Which of 9 crystals that contain indium has a minimum optical phonon frequency of 43.79 cm⁻¹, within 2.00 cm⁻¹? The minimum optical phonon frequency is determined for one candidate at a time with VASP 6.6.1 using AM05.

As a starting point, the bulk modulus of every candidate is available from earlier calculations, and these values are given in the following table.

| candidate | bulk modulus (GPa) |
|---|---|
| InAu2 (I4/mmm) | 110.94 |
| GaInCu2O4 (P-3m1) | 141.65 |
| InIr3 (Cu3Au type) | 282.58 |
| In2Pd (P4/mmm) | 79.04 |
| GaInAs2 (P-4m2) | 59.38 |
| In2Ir (P4/mmm) | 111.94 |
| In4Sb3P (P-43m) | 45.14 |
| InN (wurtzite) | 132.54 |
| In3Sb2P (Imm2) | 46.61 |

Earlier results for crystals that contain indium show that those with a higher bulk modulus mostly have a higher minimum optical phonon frequency, and this trend guided the choice of candidates.

1. Beginning with InN, one obtains a minimum optical phonon frequency of 84.77 cm⁻¹.
2. Too high a result leads next to In4Sb3P, whose bulk modulus of 45.14 GPa is lower, and the calculation gives 45.13 cm⁻¹.

As this result meets the target within the tolerance, this crystal is the one being looked for, and the search was complete after two runs.